**Search over strain along [110] under uniaxial stress for a chosen volume per atom of BaTiO3 (P4mm)**

This search sought the strain along [110] under uniaxial stress giving BaTiO3 (P4mm) a volume per atom of 12.49 Å³, within 0.01 Å³. All runs used LDA with Quantum ESPRESSO 7.5. Runs were possible only at -2.4, -1.2, 0, +1.2 and +2.4 %.

Run 1 was made at 0 % and gave 12.36 Å³.

The last value came out too low. As stretching a crystal usually gives it more volume, the appropriate side was clear, and +1.2 % produced 12.42 Å³.

A linear estimate from the last two runs put the target near +2.6 %. The run at +2.4 %, the closest setting available, gave 12.48 Å³.

The tolerance was met at this point, and the search for 12.49 Å³ was complete.